**Mean nearest-neighbour distance among crystals that contain oxygen**

We have 9 crystals that contain oxygen. We want one whose mean nearest-neighbour distance is 2.036 Å, give or take 0.010 Å. Candidates are calculated one by one with PET-OMAD-S in UPET. The mean atomic mass of each candidate is known in advance. Here it is.

```
candidate   structure  mean atomic mass (u)
ZnIn2O4        spinel                    51
La3Si2N3O4      I-4m2                    48
AlInO3       P6_3/mmc                    38
LiV2BiO7           C2                    39
Ti3GeO8           R3m                    29
VAlO4           I-4m2                    24
RbOs2O6         Fd-3m                    62
Ca2TiSiO6       Fm-3m                    25
GeSnO4         Pmn2_1                    43
```

Earlier results for crystals that contain oxygen show a pattern. Those with a higher mean atomic mass mostly have a larger mean nearest-neighbour distance. This guides our choice.

First up is LiV2BiO7, with a result of 1.781 Å.

A higher mean atomic mass should bring the value up. So we try RbOs2O6, at 62 u. The result is 2.040 Å.

That is the crystal we wanted. It took two runs.